Search for a specified work function among single layers

Calculations with r2SCAN in the unnamed plane-wave code are used to search 11 single layers for a work function of 5.633 eV, within 0.040 eV. One candidate is calculated at a time. Values of the mean nearest-neighbour distance from earlier calculations are available for all candidates and are tabulated below.

```
candidate   mean nearest-neighbour distance (Å)
NbV2Mo3S12                                2.376
Zr4Te3SeS4                                2.661
GaNiS2Br2                                 2.366
VSnS4                                     2.438
LaTe3                                     2.962
TaMoS4                                    2.429
TaMoSe4                                   2.556
ZrHfTe2SeS                                2.696
Sb2Se2O                                   2.500
TaWMoS6                                   2.414
TaSnS4                                    2.489
```

For single layers, earlier results indicate that the work function is mostly smaller where the mean nearest-neighbour distance is larger. This trend is used to select the next candidate.

The first candidate is ZrHfTe2SeS, whose work function comes out as 5.027 eV.

To raise the result, the next crystal has a smaller mean nearest-neighbour distance: TaSnS4, at 2.489 Å. Its calculation gives 5.537 eV.

Drawing a straight line through the two most recent results gives a mean nearest-neighbour distance of roughly 2.450 Å. Among those left, VSnS4 (2.438 Å) is nearest and yields 6.401 eV.

Outcome: the target of 5.633 eV was not reached. Taken together with the guiding rule, the results so far place the wanted mean nearest-neighbour distance between 2.438 Å and 2.489 Å. No candidate not yet tried has a value in that interval, and the search has accordingly been stopped. The closest value obtained was 5.537 eV, for TaSnS4.